Which of 13 crystals of space group P3m1 has a Debye temperature of 299.69 K, within 20.00 K? Calculations with LDA in VASP answer this, one candidate at a time.

The mean atomic mass is already known for every candidate and is listed in the table below.

```json
[
  {"candidate": "Cd2TeSe", "mean atomic mass (u)": 108},
  {"candidate": "Al2AsP", "mean atomic mass (u)": 40},
  {"candidate": "MgZn2CdO4", "mean atomic mass (u)": 41},
  {"candidate": "Mg3TeS2", "mean atomic mass (u)": 44},
  {"candidate": "ScGa2N3", "mean atomic mass (u)": 38},
  {"candidate": "GaInN2", "mean atomic mass (u)": 53},
  {"candidate": "ScAlGaN3", "mean atomic mass (u)": 31},
  {"candidate": "Ga2AsP", "mean atomic mass (u)": 61},
  {"candidate": "Cd6SeS5", "mean atomic mass (u)": 76},
  {"candidate": "MgZnSe2", "mean atomic mass (u)": 62},
  {"candidate": "LaLuO3", "mean atomic mass (u)": 72},
  {"candidate": "LuInN2", "mean atomic mass (u)": 79},
  {"candidate": "ScAlInN3", "mean atomic mass (u)": 38}
]
```

Earlier results for crystals of space group P3m1 show that those with a higher mean atomic mass mostly have a lower Debye temperature. This guides the choice among the candidates.

The search starts with ScGa2N3, and the result is 507.04 K.

The value is above the target, and the next candidate is therefore Ga2AsP, whose mean atomic mass of 61 u is higher. Its result is 383.77 K.

The last two results, read as a straight line, place the target at a mean atomic mass of about 77 u. This points to Cd6SeS5, the nearest of the remaining candidates at 76 u, which gives 216.75 K.

Taking the last two results as lying on a straight line, one expects the target near a mean atomic mass of 69 u. We therefore calculate LaLuO3, whose mean atomic mass of 72 u is the closest left, and obtain 286.53 K.

This meets the target 299.69 K within the tolerance, and the search among the crystals concludes after four runs.